I searched for the pressure at which the calculated mean nearest-neighbour distance of InNi2 (P6_3/mmc) equals 2.516 Å within 0.002 Å. All runs used PBE in VASP 6.6.1. Only a fixed set of settings could be run, namely 0, 2, 4 and 6 GPa.

My first calculation was made at 0 GPa and gave 2.538 Å.

It is known that pressure usually brings the atoms closer together. Because the current value was too high, this pointed to 4 GPa as the next setting, and the run there gave 2.515 Å. Since this value lies within the tolerance, no further runs were needed, and the search took two runs in total.